### Finding the biaxial strain in the (110) plane at which CsKAgBiBr6 (F-43m) reaches a target density

The density of CsKAgBiBr6 (F-43m) is to reach 4.535 g/cm³, within 0.005 g/cm³, by a suitable choice of biaxial strain in the (110) plane. Calculations with PBEsol in VASP 6.6.1 find it. Runs are possible only at 0, +0.75, +1.5 and +2.25 %.

The first run, at +1.5 %, gives 4.571 g/cm³. Because stretching a crystal usually lowers its density, a result that is too high calls for +2.25 % next. It gives 4.537 g/cm³. This is within the tolerance, and the search stops here, after two runs.